**Matching a wanted density of states near the Fermi level within films with (110) faces: a computational search**

We search 8 films with (110) faces for one with a density of states near the Fermi level of 1.520 states/eV per atom (to within 0.050 states/eV per atom), calculating candidates one by one with vdW-DF-cx in SIESTA.

For each candidate, the mean nearest-neighbour distance is already known from earlier calculations:

| candidate | crystal structure | film | mean nearest-neighbour distance (Å) |
|---|---|---|---|
| FeNiPt2(110) | – | 8 Å, Ni at the surface | 2.5442 |
| YBi(110) | rock salt | 11.0 Å | 3.0840 |
| HfRu(110) | CsCl type | 9.1 Å | 2.7158 |
| PtRu(110) | P4/mmm | 5.7 Å | 2.6601 |
| GaBi(110) | zinc blende | 6.7 Å | 2.7792 |
| NiPt(110) | P4/mmm | 13.3 Å | 2.5893 |
| Al(110) | fcc | 8.5 Å | 2.8019 |
| FeCoPt2(110) | – | 8 Å, Co at the surface | 2.5493 |

Since earlier results for films with (110) faces mostly pair a larger mean nearest-neighbour distance with a lower density of states near the Fermi level, we choose candidates accordingly.

YBi(110) comes first, and its density of states near the Fermi level is 0.332 states/eV per atom. Since the value falls short, we try PtRu(110), whose mean nearest-neighbour distance is smaller at 2.6601 Å. It gives 1.388 states/eV per atom. Fitting a straight line to the last two results gives a mean nearest-neighbour distance near 2.6071 Å. Running NiPt(110), at 2.5893 Å, yields 1.617 states/eV per atom. The search closes here with no crystal found. Based on the results and the search rule, the wanted crystal should have a mean nearest-neighbour distance between 2.5893 Å and 2.6601 Å. No remaining candidate lies there, and the nearest value came from NiPt(110), with 1.617 states/eV per atom.